The question was which of 11 films that contain sulfur had an ionisation energy of 6.23 eV, within 0.09 eV. The ionisation energy was calculated with r2SCAN+D4 in the unnamed code, one candidate at a time.

For each candidate, the band gap was available from previous calculations, as the table shows.

| candidate | crystal structure | film | band gap (eV) |
|---|---|---|---|
| ZnBe3TeSe2S(010) | Cm | 7.6 Å | 2.429 |
| Zn2Cd2SeS3(11-20) | R3m | 6.0 Å | 2.291 |
| InAg2BS4(100) | I-4 | 8.3 Å | 1.452 |
| CaCu2S2(11-20) | P-3m1 | 3.8 Å | 1.763 |
| MgCdS2(11-20) | P3m1 | 8.1 Å | 3.014 |
| Ag2S3(100) | Fdd2 | 12.0 Å | 1.184 |
| KAuS(100) | Cmcm | 9.4 Å | 2.420 |
| MgCdHg3S5(100) | Imm2 | 8.3 Å | 1.437 |
| In2S3(10-10) | R-3c | 3.8 Å | 2.310 |
| Cu2SiS3(110) | Cmc2_1 | 5.4 Å | 0.950 |
| Cd2SeS(110) | I-42d | 8.4 Å | 1.942 |

In choosing among the candidates, use was made of earlier results for films that contain sulfur: those with a larger band gap had mostly shown a higher ionisation energy.

1. A first calculation, for CaCu2S2(11-20), gave an ionisation energy of 4.09 eV.
2. The value lay below the target. The next candidate therefore had a larger band gap: MgCdS2(11-20), with 3.014 eV, which gave 6.60 eV.
3. The result exceeded the target, and a candidate with a smaller band gap was chosen, KAuS(100) at 2.420 eV. This gave 4.43 eV.
4. Since the result was too low, the search moved to ZnBe3TeSe2S(010), a crystal with a larger band gap of 2.429 eV. Its value was 6.36 eV.

At this stage the search was ended, having found no crystal that met the requirement. The guiding rule, applied to the results so far, called for a band gap between 2.420 eV and 2.429 eV. The untried candidates were examined and none lay within those bounds. ZnBe3TeSe2S(010) had given the nearest result, with 6.36 eV.